Pressure needed to reach a target minimum optical phonon frequency in Ba2LaTaO6 (C2/m)

We look for the pressure at which the minimum optical phonon frequency of Ba2LaTaO6 (C2/m) equals 66.73 cm⁻¹, allowing a tolerance of 0.60 cm⁻¹. The answer comes from calculations with r2SCAN in the unnamed code. Keep in mind that runs exist only for 0, 2.5, 5 and 10 GPa, so the answer must be one of these settings.

The search starts at 0 GPa, and the value there is 62.46 cm⁻¹. Run one used an extreme setting and fell short of the target. With only one direction left to try, 2.5 GPa came next and gave 67.12 cm⁻¹. This is within the tolerance, so the search ends here.